### Which of the crystals that contain sulfur has the wanted volume per atom

Which of 12 crystals that contain sulfur has a volume per atom of 17.066 Å³, within 0.300 Å³? To find out, I calculated the volume per atom with PBE+D3 in GPAW for one candidate after another. Here are the candidates with their mean atomic mass, which I had before the search.

```
candidate         mean atomic mass (u)
Cd4Se3S (P-43m)                  89.83
InS (R3m)                        73.44
Mg3ZnS4 (P4/mmm)                 33.32
Be2CdHgS4 (P3m1)                 57.41
GaS (P6_3/mmc)                   50.89
In2SeS (P6_3mc)                  85.17
GaCuS2 (P3m1)                    49.35
CdS (rock salt)                  72.23
CdS (wurtzite)                   72.23
GaInS3 (R32)                     56.14
Mg2SeS (P-4m2)                   39.91
Zn2CdHgS4 (P3m1)                 71.50
```

Earlier results show that, among crystals that contain sulfur, a higher mean atomic mass mostly goes with a larger volume per atom. This guided which candidate I tried next.

1. The search began with Cd4Se3S, which gave a volume per atom of 27.468 Å³.
2. The result was above the target, so the next run was Mg2SeS, with its lower mean atomic mass of 39.91 u. It gave 24.154 Å³.
3. Since the result was too high, the next candidate needed a lower mean atomic mass. I chose Mg3ZnS4, with 33.32 u, and got 17.194 Å³.

This crystal is the one I was looking for, so the search ends here.